**Search of films with (010) faces for a wanted ionisation energy**

For 9 films with (010) faces, the aim was to find one with an ionisation energy of 4.54 eV, within 0.06 eV. The ionisation energy was obtained one candidate at a time, with PBE in GPAW. Structural relaxation had been carried out beforehand with LDA. The band gap of each candidate is known from earlier calculations and is listed below.

| candidate | crystal structure | film | band gap (eV) |
|---|---|---|---|
| Al2Ga3P5(010) | Cm | 3.8 Å | 2.00 |
| ZnCd2Te2Se(010) | Imm2 | 8.7 Å | 1.31 |
| Mg2CdHg2Te3S2(010) | Cm | 4.4 Å | 2.28 |
| ZrHfO4(010) | Pc | 15.0 Å | 3.54 |
| Si2N2O(010) | Cmc2_1 | 5.5 Å | 2.93 |
| GaIn2AsP2(010) | Imm2 | 6.1 Å | 0.40 |
| Ta2O5(010) | Cmmm | 6.5 Å | 2.00 |
| GaAl3As4(010) | Cm | 9.9 Å | 1.47 |
| Ge2Sb2Se5(010) | Cm | 11.2 Å | 0.51 |

Among films with (010) faces, earlier results indicate that the ionisation energy is mostly higher where the band gap is larger. This served as a guide in the search.

1. The search was started with Si2N2O(010), which gave 6.07 eV.
2. The result exceeded the target, and Ge2Sb2Se5(010), whose band gap was 0.51 eV, was chosen for its smaller band gap. It gave 4.29 eV.
3. To bring the result up, ZnCd2Te2Se(010) was taken next, as its band gap of 1.31 eV is larger. It gave 5.12 eV.

Based on the runs so far and the rule that guided them, a band gap between 0.51 eV and 1.31 eV would be required. None of the remaining candidates lies in that interval, so the search has been ended. Ge2Sb2Se5(010) came closest, at 4.29 eV.